# Crystals that contain cobalt: a search on longitudinal speed of sound

There are 14 crystals that contain cobalt to choose from. We want one whose longitudinal speed of sound is 5.293 km/s, to within 0.100 km/s. The longitudinal speed of sound is calculated for each candidate in turn, with UPET at the PET-OMat-S level.

The table below gives the known mean atomic mass of each candidate.

| candidate | structure | mean atomic mass (u) |
|---|---|---|
| In4CoCu7 | P-3m1 | 80 |
| Hf3Co4Ni2Si6 | C2/m | 70 |
| MnCr2CoB2 | Cm | 40 |
| Al5CoNiPt2Ru | Amm2 | 74 |
| Fe3CoNi2 | P3m1 | 57 |
| CoCu2SnTe4 | C2 | 102 |
| CoNi2Cu4Ir | Pc | 78 |
| NbAlCo2 | P4/mmm | 59 |
| CoCu3 | Cu3Au type | 62 |
| Al2CoIr | Heusler | 76 |
| MnFeCo2 | P4/mmm | 57 |
| Co3Mo | Cu3Au type | 68 |
| Co2NiRh | P3m1 | 70 |
| CoNi2Pt | R-3m | 93 |

In earlier results for crystals that contain cobalt, candidates whose mean atomic mass is higher mostly have a longitudinal speed of sound that is lower. We rely on this when choosing.

First up is NbAlCo2, with a longitudinal speed of sound of 6.233 km/s. Too high. We move to a higher mean atomic mass and try Al5CoNiPt2Ru (74 u). The result is 5.345 km/s. This crystal matches the target within the tolerance. The search is done.